## The effective hole mass across crystals that contain phosphorus: looking for a given value

The goal is to find which of 13 crystals that contain phosphorus has an effective hole mass of 0.66 mₑ, within 0.02 mₑ. The effective hole mass is calculated with PBEsol in VASP, one candidate at a time. For each candidate, the band gap is already known from earlier work. The table shows these values.

| candidate | band gap (eV) |
|---|---|
| TlPO3 (P-42_1c) | 3.323 |
| SrZn2P2 (P-3m1) | 0.701 |
| NaSrP (P4/nmm) | 0.297 |
| B4AsP3 (R3m) | 0.935 |
| Al3Ga2In3As6P2 (Pm) | 0.737 |
| Mg2GeSnP4 (I-4) | 1.482 |
| Al5GaP6 (Cm) | 1.449 |
| B3P2C6N (P1) | 1.460 |
| NaLaMg4P4 (P2/m) | 0.919 |
| B12SbP (R3m) | 2.536 |
| Zn4SiSn3P8 (C2) | 1.060 |
| Al3In2AsP4 (R3m) | 1.272 |
| CsNa2P (Heusler) | 0.917 |

We use a trend to guide the search. For crystals that contain phosphorus, earlier results link a larger band gap to a larger effective hole mass in most cases.

First, Mg2GeSnP4 is calculated. The result is 0.29 mₑ.

The value lies below the target. A crystal with a larger band gap is therefore next. This is B12SbP, at 2.536 eV. The result is 0.65 mₑ.

The target of 0.66 mₑ is met within the tolerance. The search over crystals took two runs.